Crystals of space group R3m that contain arsenic: search by mean nearest-neighbour distance

Target: mean nearest-neighbour distance = 2.5731 Å ± 0.0200 Å. Candidates: 11 crystals of space group R3m that contain arsenic. Method: PBE+D3(BJ) in CP2K, one candidate per run.

For every candidate the mean atomic mass is available in advance:

```
candidate    mean atomic mass (u)
SbAsTe2Se                  106.17
AlIn3As4                    83.89
CdSnAsP                     84.25
Ga5Sb4As                    91.06
In5Sb4As                   113.61
GaInSbAs                    95.31
Ga2In5As6P                  85.29
GaInAsN                     68.37
Al2GaIn2As5                 72.79
Al5Sb4As                    69.69
Al2AsP                      39.96
```

The choice is guided by earlier results for crystals of space group R3m that contain arsenic, in which a higher mean atomic mass was mostly accompanied by a larger mean nearest-neighbour distance. The first run, on In5Sb4As, yields 2.7843 Å. The result exceeds the target. The next candidate has a lower mean atomic mass: Ga5Sb4As (91.06 u), giving 2.6030 Å. A linear estimate gives about 87.34 u for the mean atomic mass required. Among the candidates not yet calculated, Ga2In5As6P is closest at 85.29 u. Its result is 2.5620 Å. This is the crystal sought. The search is complete after three runs.